**Adjusting pressure to reach a specified lattice parameter a in YC2 (I4/mmm)**

Target: a lattice parameter a of 3.6437 Å (tolerance 0.0070 Å) for YC2 (I4/mmm), to be reached by adjusting the pressure. Method PBE, code CP2K. The choice of setting is restricted to 0, 3, 6 and 12 GPa.

At 6 GPa, the result is 3.6113 Å. Because pressure usually shortens the lattice parameters, a value that is too low calls for a move toward 3 GPa. That run gives 3.6455 Å. This matches the target within tolerance. Two runs in total. An interpolation between the runs gives about 3.16 GPa for exactly 3.6437 Å.